Finding a target band gap among crystals with the zinc-blende structure

Question: which of these 14 crystals with the zinc-blende structure reaches a band gap of 0.75 eV, within 0.10 eV? We answer it with LDA in VASP, one candidate per run. The crystal structures were relaxed beforehand with another method, PBE.

For every candidate, the mean atomic mass is known in advance. Here it is.

```
candidate  mean atomic mass (u)
AlN                          20
CdS                          72
InSb                        118
AlAs                         51
InAs                         95
BN                           12
NbN                          53
MgTe                         76
BP                           21
InP                          73
GaN                          42
GaAs                         72
GeSn                         96
GaSb                         96
```

Among crystals with the zinc-blende structure, the band gap is mostly smaller where the mean atomic mass is higher. This is known from earlier results. We choose candidates with it in mind.

1. For AlAs, the first candidate, the band gap is 1.39 eV.
2. This is too high. So we pick a crystal with a higher mean atomic mass: CdS, with 72 u. It gives 0.79 eV.

This is the crystal we were looking for.